Among 12 crystals that contain aluminium, one is sought whose band gap equals 3.4 eV to within 0.2 eV. Candidates are calculated in turn with r2SCAN+rVV10, using VASP 6.6.1. Structural relaxation preceded these calculations and was carried out with PBEsol.

The following table gives the mean atomic mass of every candidate, which is available beforehand:

```
candidate	mean atomic mass (u)
NbAlO4 (C2/m)	31
ScAlO3 (R32)	24
Al4SbAs3 (Cm)	57
NbAl (Cmmm)	60
Nb6AlSiC4 (P-6m2)	55
Al4As3P (R3m)	45
ScZnAlO4 (R3m)	29
Y2AlGa3N6 (P1)	42
TaAl3O7 (C222_1)	34
MnAlAgPt (F-43m)	96
AlAg (R-3m)	67
Al2Os (I4/mmm)	81
```

Earlier results for crystals that contain aluminium show that those with a higher mean atomic mass mostly have a smaller band gap. This guides the choice of candidates. The first candidate is Nb6AlSiC4, for which the band gap comes out as 0.0 eV. A lower mean atomic mass is called for, as the last value was too low. For ScAlO3, with a mean atomic mass of 24 u, the calculation gives 5.0 eV. According to a linear estimate, a mean atomic mass of approximately 34 u should meet the target. The nearest of the remaining crystals is TaAl3O7, whose mean atomic mass is 34 u, and the calculation gives 3.4 eV. Its value lies within the tolerance, and this crystal is accordingly the one that was sought. The search required three runs.